A target elastic constant C33 among crystals that contain oxygen

Among 15 crystals that contain oxygen, we look for an elastic constant C33 of 175 GPa within 20 GPa, computing each candidate with LDA in CP2K 2026.2.

For each candidate, the formation energy is known from earlier calculations. The table lists these values.

```
candidate,structure,formation energy (eV/atom)
Bi2SeO2,I4/mmm,-0.98
Ti2CO,R-3m,-2.04
CdSnO2,I4mm,-1.28
MgO,wurtzite,-2.72
Ga2InBiO6,P-3m1,-1.76
ZrGeO4,I-4m2,-2.74
SiO2,rutile,-3.06
Cs2CdS2O6,R-3m,-1.76
ScInO3,R3c,-2.84
GaCuO2,P4mm,-0.92
ScAlBi2O6,P-6m2,-2.29
AlInO3,R3c,-2.56
AlGaIn2O6,P-6m2,-2.27
MgSnO3,R-3,-2.28
GaNO4,I-4,-0.93
```

Among crystals that contain oxygen, a higher formation energy has mostly gone together with a lower elastic constant C33 in earlier results, and the search makes use of this.

The search opens with ScAlBi2O6. Its elastic constant C33 is 242 GPa. This is too high, so we take a crystal with a higher formation energy next: Ti2CO, whose formation energy is −2.04 eV/atom. It gives 448 GPa. Against the rule of thumb, Ti2CO takes us further from the target, so the formation energy alone does not decide. The search goes on. To lower the result, we pick GaCuO2, whose formation energy is higher at −0.92 eV/atom. The calculation gives 52 GPa. A straight line through the last two results puts the target at a formation energy of about −1.27 eV/atom. Among the remaining candidates CdSnO2 comes nearest (−1.28 eV/atom), and it gives 178 GPa. This crystal is the one the search looks for, and the search ends after four runs.